# Search over the biaxial strain in the (0001) plane for a target volume per atom of GeC (wurtzite)

To locate the biaxial strain in the (0001) plane giving a volume per atom of 11.547 Å³ (within 0.040 Å³) for GeC (wurtzite), a series of PET-OMAD-S+D3(BJ) calculations was run in UPET. The grid of settings comprised -1, 0, +1 and +2 % only.

A first calculation was made at +1 % and gave 11.896 Å³. The run so far had given a value that was too high. The next setting, 0 %, was taken on the side indicated because stretching a crystal usually gives it more volume. It yielded 11.680 Å³. According to a linear estimate based on the last two runs, the target lay at about -0.6 %. The next run was therefore made at -1 %, giving 11.472 Å³. The search ended without a suitable setting. The results for the neighbouring settings -1 % and 0 % bracketed the target of 11.547 Å³, yet both lay outside the tolerance. Of the two, -1 % came closest, giving 11.472 Å³, and a straight line between them reached the target at roughly -0.6 %.